At which thickness of a film with (100) faces does the density of states near the Fermi level of PdSe2 (Pa-3) come to 0.575 states/eV per atom, give or take 0.020 states/eV per atom? We answer this with PW91 runs in VASP. Before these calculations, all structures had been relaxed with PBEsol. The available settings are limited to 6.3, 9.5, 12.6 and 15.8 Å, and the answer must be sought among these.

Starting point 12.6 Å, result 0.459 states/eV per atom. Below target. A second run at 9.5 Å should show the direction. It gives 0.409 states/eV per atom. Wrong way. A run at 15.8 Å, on the opposite side, gives 0.563 states/eV per atom. Close enough to 0.575 states/eV per atom, so we're done.